Searching crystals that contain gallium for a given formation energy

The task is to pick from 13 crystals that contain gallium the one whose formation energy comes within 0.080 eV/atom of -1.525 eV/atom. Calculations with LDA in VASP are run for one candidate at a time.

The table below lists, for each candidate, the volume per atom obtained in earlier calculations.

| candidate | structure | volume per atom (Å³) |
|---|---|---|
| LaGaO3 | R-3c | 11.39 |
| Ga2AsP | R3m | 20.83 |
| Al2Ga3In3Sb8 | Cm | 30.20 |
| Sc7GaN8 | Cmmm | 10.73 |
| Ga6As5P | P3m1 | 21.65 |
| Al3Ga2As5 | R3m | 22.33 |
| GaIn3P4 | P-43m | 23.44 |
| Ga4N | P-43m | 15.45 |
| Al2GaN3 | P6_3mc | 10.55 |
| Ga2AsP | R-3m | 17.19 |
| GaInP2 | P3m1 | 22.17 |
| AlGa2SbN4 | Pm | 12.16 |
| YScGaN3 | P3m1 | 11.33 |

Earlier results for crystals that contain gallium show that those with a larger volume per atom mostly have a higher formation energy, and we use this to guide the choice among the candidates.

The search opens with Sc7GaN8, whose formation energy is -2.051 eV/atom. The value lies below the target, so the next candidate should have a larger volume per atom. We take Ga4N, with 15.45 Å³, and obtain 0.141 eV/atom. A linear estimate from the last two points places the target at a volume per atom of roughly 11.86 Å³. We therefore take AlGa2SbN4 (12.16 Å³), the nearest of those left, and obtain -0.543 eV/atom. This is too high, so we turn to a crystal with a smaller volume per atom: YScGaN3, whose volume per atom is 11.33 Å³. It gives -1.509 eV/atom. We have therefore found the crystal we were looking for, after four runs in total.